**Which pressure gives the target lattice parameter c for NaTaN2 (R-3m)**

I searched for the pressure that gave NaTaN2 (R-3m) a lattice parameter c of 16.7596 Å within 0.0300 Å, calculating each setting with r2SCAN in GPAW 26.7.0. Only the settings 0, 2.5, 5, 7.5 and 10 GPa were available for runs, so I could not check anything in between.

The first run, at 5 GPa, gave 16.6114 Å.

With the result too low, I used the fact that pressure usually shortens the lattice parameters to pick the side of the next step. 2.5 GPa gave 16.7662 Å.

With that run inside the tolerance, the search was complete after two runs.